There are 10 sheets that contain antimony to choose from. We want one whose electron affinity is 4.63 eV, to within 0.02 eV. The electron affinity is calculated for each candidate in turn, with SIESTA at the LDA level. Structure relaxation was done separately, with PBE+D3(BJ). Earlier calculations give the band gap of each candidate. The table below lists them.

| candidate | form | band gap (eV) |
|---|---|---|
| Bi3SbTe3Se3 | 2 layers | 0.4 |
| BiSb3Te3Se3 | 2 layers | 0.4 |
| Sb2Se3 | single layer | 0.8 |
| BiSbTe2Se | 3 layers | 0.3 |
| InSb2Se4Br | 2 layers | 1.1 |
| BiSbTe3 | single layer | 0.9 |
| Bi5SbTe9 | single layer | 0.9 |
| BiSbSe3 | single layer | 0.7 |
| Bi3SbTe6 | 2 layers | 0.5 |
| ScSbTe3 | single layer | 0.4 |

For sheets that contain antimony, earlier results link band gap and electron affinity. As the band gap rises, the electron affinity usually falls. The choice follows that link.

We start with BiSbSe3. The result is 5.18 eV.

Too high. We move to a larger band gap and try InSb2Se4Br (1.1 eV). The result is 4.63 eV.

This crystal meets the target of 4.63 eV within the tolerance. We stop here, after two runs.